### Finding the number of layers at which GaS (R-3m) reaches the wanted ionisation energy

At what number of layers does GaS (R-3m) reach an ionisation energy of 5.718 eV, to within 0.030 eV? I run PBE+D3(BJ) calculations in GPAW to answer that. I can run the calculations at 1, 2, 3 and 4 layers and at no other settings.

My first run is at 2 layers. It gives 5.950 eV. That is too high, and one run does not tell me which way to go, so I make a second run at 1 layer. It gives 6.278 eV.

That moves away from the target, so I turn around and run 3 layers. It gives 5.792 eV. The step helps but falls short, so 4 layers is next. It gives 5.702 eV. That is within the tolerance, and the search stops here.